We calculate the volume per atom of 15 crystals of space group R-3m one by one with SevenNet-0 in SevenNet until one reaches 21.5 Å³ within 0.7 Å³.

The table below lists the known mean atomic mass of every candidate.

| candidate | mean atomic mass (u) |
|---|---|
| SrPbS2 | 90 |
| ScCuSe2 | 67 |
| Al4AgRhRu2 | 65 |
| Nb7Co6 | 77 |
| Nb2CN | 53 |
| BaPbS2 | 102 |
| Hg2SeS | 128 |
| TaPd | 144 |
| CaPbS2 | 78 |
| Zr2CO | 53 |
| ZrTiO4 | 34 |
| LaSiO | 61 |
| Y2ScAlN4 | 38 |
| NdSiO | 63 |
| LiBiS2 | 70 |

Earlier results for crystals of space group R-3m show that those with a higher mean atomic mass mostly have a larger volume per atom. This guides the choice of candidates.

Our first calculation, for ZrTiO4, gives a volume per atom of 10.4 Å³. The result is too low. A higher mean atomic mass points to SrPbS2, with 90 u, and the calculation gives 27.7 Å³. Drawing a straight line through the two latest results, we expect the target at a mean atomic mass of about 70 u. We take LiBiS2, at 70 u the closest left, and obtain 21.8 Å³. The result matches the target within the tolerance, which identifies this crystal as the one sought.